The goal is a band gap of 1.4 eV, to within 0.1 eV, among 14 crystals of four elements. Candidates are calculated one after another with HSE06 in VASP 6.6.1. Before the property calculations, each structure was relaxed with r2SCAN.

The mean atomic mass of each candidate, known beforehand, is listed below.

| candidate | mean atomic mass (u) |
|---|---|
| YSc4In3N8 (Pm) | 45 |
| VCuCl2F (P2/m) | 41 |
| ScTaPb2O6 (P4/mmm) | 74 |
| Ga2CuAgSe4 (I-42m) | 78 |
| BaCaSn2O6 (P4/mmm) | 51 |
| GaInAsP (Pmc2_1) | 73 |
| Hg2GeSnAs4 (I-4) | 112 |
| AlTlAsP (R3m) | 84 |
| BaSc2TiO6 (R32) | 37 |
| Cd4Sb6ICl (C2) | 112 |
| Mg2Cd4Se3S3 (P3m1) | 69 |
| KScHf2O6 (Pmm2) | 54 |
| La2CdNiO6 (R-3) | 54 |
| Al3InAsP3 (Pmm2) | 45 |

The mean atomic mass serves as a guide here, since earlier results for crystals of four elements show that a higher mean atomic mass mostly comes with a smaller band gap. Starting with Al3InAsP3, the band gap comes out at 2.1 eV. The result is above the target. We move to a higher mean atomic mass and take La2CdNiO6 (54 u), which gives 2.3 eV. The result for La2CdNiO6 moved away from the target, against the rule of thumb, so the mean atomic mass is not all that matters. Since that is too high, Mg2Cd4Se3S3, with a higher mean atomic mass of 69 u, is next. Result: 2.0 eV. Since that is too high, AlTlAsP, with a higher mean atomic mass of 84 u, is next. Result: 0.8 eV. The value falls short of the target, so the next candidate has a lower mean atomic mass. GaInAsP, at 73 u, gives 1.4 eV. This is the crystal that was looked for. Total: five runs.